This entry searches 9 crystals that contain lanthanum for one with a band gap of 2.630 eV, within 0.100 eV. Each candidate is calculated in turn with PBE in CP2K.

The volume per atom of each candidate comes from earlier calculations and is collected in the following table.

| candidate | volume per atom (Å³) |
|---|---|
| La3LuS4 (Pm-3m) | 24.3 |
| LaMgScO4 (I4mm) | 12.7 |
| LaOF (half-Heusler) | 16.2 |
| LaYV2O8 (I-4m2) | 14.6 |
| LaScIn2O6 (P-6m2) | 15.3 |
| LaYRu4P4 (C2/m) | 16.5 |
| LaYPt4Sn4 (P4mm) | 23.2 |
| LaPt2B (P6_222) | 18.0 |
| LaYAl2O6 (I-42m) | 10.8 |

Among crystals that contain lanthanum, a larger volume per atom has mostly gone with a smaller band gap in earlier results. That is a useful guide for picking the next candidate.

1. First up is LaPt2B, with a result of 0.000 eV.
2. That is below the target. Next comes LaMgScO4, with a smaller volume per atom of 12.7 Å³, and it gives 2.625 eV.

That is close enough to 2.630 eV, which makes this the crystal the search was after.